# Search over biaxial strain in the (0001) plane for the density of ScFeBi2O6 (R3)

At which biaxial strain in the (0001) plane does ScFeBi2O6 (R3) have a density of 7.61 g/cm³, within 0.01 g/cm³? To be answered by PBE calculations in GPAW. Runs are available only at -1, -0.5, 0, +0.5 and +1 %.

The first calculation, at 0 %, gives 7.52 g/cm³.

Because stretching a crystal usually lowers its density, a value that is too low calls for a step toward -1 %. Run at -1 %: 7.62 g/cm³.

This is within the tolerance around the target of 7.61 g/cm³, so the search ends here after two runs.

Interpolated setting for exactly 7.61 g/cm³: about -0.900 %.